**The minimum optical phonon frequency of crystals of space group R-3m: a search for a set value**

Here we have 12 crystals of space group R-3m. We want one whose minimum optical phonon frequency is 133.93 cm⁻¹, give or take 5.00 cm⁻¹. The runs use PBEsol in Quantum ESPRESSO, one candidate at a time. We already have the mean nearest-neighbour distance for all candidates from earlier calculations. They are listed below.

```
candidate  mean nearest-neighbour distance (Å)
LaAgF4                                  2.3875
SrCa3O4                                 2.4174
B4C3                                    1.6125
AlAg                                    2.7680
Ca2N                                    2.4009
LiHF2                                   1.3619
PbSnS2                                  2.8921
Ba2BrN                                  2.9352
BaHgF4                                  2.4432
ZrRuN2                                  2.1726
Na2ClF                                  2.5134
CaCN2                                   1.5363
```

Earlier results for crystals of space group R-3m show a pattern. Those with a larger mean nearest-neighbour distance mostly have a lower minimum optical phonon frequency. We use this to choose the next candidate.

We start with LaAgF4. The result is 43.74 cm⁻¹.

Too low. We need a smaller mean nearest-neighbour distance, so we take CaCN2 (1.5363 Å). It gives 249.64 cm⁻¹.

The straight line through the last two results reaches the target at a mean nearest-neighbour distance of about 2.0147 Å, and ZrRuN2 (2.1726 Å) is closest among those left. It gives 130.42 cm⁻¹.

With this crystal the search is complete.